**Ca2SiO4 (I4/mmm): pressure needed for a given mean nearest-neighbour distance**

Target: a mean nearest-neighbour distance of 1.9040 Å (within 0.0020 Å) for Ca2SiO4 (I4/mmm). The pressure is varied and each setting is calculated with LDA in SIESTA 5.4.2. Calculations are available only at 0, 4, 8 and 16 GPa.

Starting at 0 GPa, the run gives 1.9180 Å.

The value so far is too high. Since pressure usually brings the atoms closer together, the next run uses 4 GPa, which gives 1.9048 Å.

This is within the tolerance of the target, and the search ends after two runs.